The question is which biaxial strain in the (100) plane brings the volume per atom of AlIn3N4 (Pm) to 14.804 Å³, within 0.030 Å³. Calculations with PET-OMat-S in UPET answer it. Runs are possible only at -1.5, -0.75, 0, +0.75 and +1.5 %.

First setting: 0 %. Result: 14.566 Å³. So far the result is too low. Since stretching a crystal usually gives it more volume, the next setting is +0.75 %. It gave 14.714 Å³. A straight line through the last two runs reaches the target near +1.21 %. The nearest available setting is +1.5 %. It gives 14.862 Å³. The search finds no suitable setting. +0.75 % and +1.5 % are adjacent, and 14.804 Å³ lies between their results. Both miss the tolerance. The best of the two is +1.5 %, at 14.862 Å³. A linear estimate places the target at about +1.21 %.